# Finding the strain along [100] under uniaxial stress that gives Ta3NbO10 (P1) a chosen band gap

Using HSE06 in VASP 6.6.1, I searched for the strain along [100] under uniaxial stress at which Ta3NbO10 (P1) has a band gap of 4.491 eV, within 0.003 eV. I had relaxed the crystal structures with r2SCAN before these calculations. Only the settings -3, -1.5, 0, +1.5 and +3 % are open to calculation here.

My first run was at 0 %, and the result is 4.441 eV.

Since the result is too low and one run cannot show the direction, I ran a second calculation at +1.5 %. The result is 4.484 eV.

Not yet far enough, though in the right direction. At +3 % the result is 4.491 eV.

That result lies close enough to the target of 4.491 eV, and the search stops after three runs.

The runs described above are listed below in chronological order.

```
strain (%)  band gap (eV)
0                   4.441
1.5                 4.484
3                   4.491
```